Which biaxial strain in its plane gives Sn2TeSe (single layer) a band gap of 1.125 eV, within 0.040 eV? Runs with HSE12 in VASP settle it. Geometries come from an earlier relaxation with HSE06. Only -2.4, -1.2, 0, +1.2 and +2.4 % are available as settings for the runs.

The run at 0 % comes first and returns 0.939 eV. Since one run cannot tell which way raises the value, the next run is at +2.4 %, giving 1.235 eV. From a straight line through the last two points, the target lies at about +1.5 %. At +1.2 %, the nearest available setting, the run gives 1.105 eV. The result is close enough to 1.125 eV, and the search ends here.